The question is at which pressure the mean nearest-neighbour distance of Si3GeC4 (Pmm2) reaches 1.874 Å, within 0.001 Å. Calculations with rev-vdW-DF2 in Quantum ESPRESSO 7.5 answer it. The calculations cover only the settings 0, 1, 2 and 4 GPa.

Starting at 2 GPa, the value is 1.876 Å. The result so far is too high. Since pressure usually brings the atoms closer together, the next setting is 4 GPa. It gives 1.870 Å. The settings 2 GPa and 4 GPa are neighbours. The target of 1.874 Å lies between their results. Neither result is within the tolerance. The closest is 2 GPa, with 1.876 Å. A straight line between the two results reaches the target at about 2.7 GPa.